This search covers 9 crystals of space group Imm2. It seeks a band gap of 2.08 eV (tolerance 0.10 eV) and calculates it with HSE06 in VASP for one candidate at a time. Before these calculations, each structure was relaxed with PBEsol.

The table gives the known mean atomic mass for every candidate.

```
candidate   mean atomic mass (u)
SiGe2                       57.8
AlInBAs3                    62.9
YScBN3                      31.1
TaNbSb2                    129.3
MgZnHg3Te5                 132.9
SiGe5                       65.2
Na3PN2O6                    18.7
Hf2SiGeO8                   48.8
GaB2P3                      30.7
```

Among crystals of space group Imm2, a higher mean atomic mass has mostly gone with a smaller band gap in earlier results, and the choice follows this. The search starts with Hf2SiGeO8, which gives 4.21 eV. Too high. Next comes TaNbSb2, with a higher mean atomic mass of 129.3 u, giving 0.00 eV. That is too low, so a crystal with a lower mean atomic mass is next: AlInBAs3, at 62.9 u. It gives 0.95 eV. To bring the value up, SiGe2 follows, whose mean atomic mass of 57.8 u is lower. Result: 1.10 eV. No match found. The expected mean atomic mass runs from 48.8 u to 57.8 u, based on the results so far and the search rule. No untried candidate lies in this interval. The nearest result was that of SiGe2, at 1.10 eV.